# Finding a crystal of the desired surface energy among films with (111) faces

We looked for a crystal with a surface energy of 0.5 J/m², within 0.1 J/m², among 11 films with (111) faces. Each candidate was calculated in turn with MACE-MPA-0 in MACE 0.3.16.

Values of the mean nearest-neighbour distance, known for each candidate from earlier work, are given in the table below.

| candidate | crystal structure | film | mean nearest-neighbour distance (Å) |
|---|---|---|---|
| VAg3(111) | Cu3Au type | 4.8 Å | 2.76 |
| PtSn2(111) | fluorite | 7.4 Å | 2.82 |
| TiPd3(111) | Cu3Au type | 8.9 Å | 2.62 |
| TiNi3(111) | Cu3Au type | 8.2 Å | 2.49 |
| NbCo3(111) | Cu3Au type | 8.3 Å | 2.51 |
| Al3Rh(111) | Cu3Au type | 4.4 Å | 2.72 |
| Mg2Sc6O(111) | Fm-3m | 10.4 Å | 2.44 |
| Te(111) | Pm-3m | 7.3 Å | 3.06 |
| K2PtCl6(111) | Fm-3m | 17.3 Å | 2.60 |
| Cu(111) | fcc | 16.8 Å | 2.56 |
| ZnPt3(111) | Cu3Au type | 4.5 Å | 2.72 |

In choosing among the candidates, use was made of earlier results for films with (111) faces: those with a larger mean nearest-neighbour distance had mostly shown a lower surface energy. Starting with NbCo3(111), the calculation gave 2.2 J/m². This was too high, so a crystal with a larger mean nearest-neighbour distance was taken next: Te(111), whose mean nearest-neighbour distance was 3.06 Å. It gave 0.3 J/m². As the value was below the target, VAg3(111) was calculated next, having a smaller mean nearest-neighbour distance, 2.76 Å. It gave 0.8 J/m². The result exceeded the target, and a candidate with a larger mean nearest-neighbour distance was chosen, PtSn2(111) at 2.82 Å. This gave 0.5 J/m². This crystal matched the target, and the search was complete after four runs.